Picking one of the crystals that contain barium by its transverse speed of sound

I searched 15 crystals that contain barium for one with a transverse speed of sound of 1.99 km/s, allowing 0.07 km/s either way. The transverse speed of sound of each candidate came from a separate AM05 calculation in SIESTA.

The table below gives the mean atomic mass of each candidate, which was known in advance.

| candidate | structure | mean atomic mass (u) |
|---|---|---|
| BaMg2Sb2 | P-3m1 | 85.9 |
| BaClF | P4/nmm | 63.9 |
| BaSnO3 | R-3 | 60.8 |
| BaNbO3 | cubic perovskite | 55.6 |
| Ba3GeO | Pm-3m | 100.1 |
| Ba2NbAlO6 | Fm-3m | 49.1 |
| Ba2TaAlO6 | Fm-3m | 57.9 |
| Ba2ZrHfO6 | P4/mmm | 64.0 |
| BaO | rock salt | 76.7 |
| BaMg2Bi2 | P-3m1 | 120.8 |
| BaTiO3 | R3m | 46.6 |
| Ba2ZrSnO6 | P4/mmm | 58.1 |
| Ba3SnO | Pm-3m | 109.3 |
| Ba6GeSnO2 | Fm-3m | 104.7 |
| BaSr2Nb3O9 | P-3m1 | 49.0 |

Earlier results for crystals that contain barium show that those with a higher mean atomic mass mostly have a lower transverse speed of sound. That gives a sensible way to choose which candidate to try.

I started with Ba2ZrHfO6, which gives 3.75 km/s. The result is above the target. I therefore moved to a crystal with a higher mean atomic mass, namely BaMg2Bi2 (120.8 u), which gives 1.95 km/s. This crystal is the answer, since its result is within the tolerance of the target.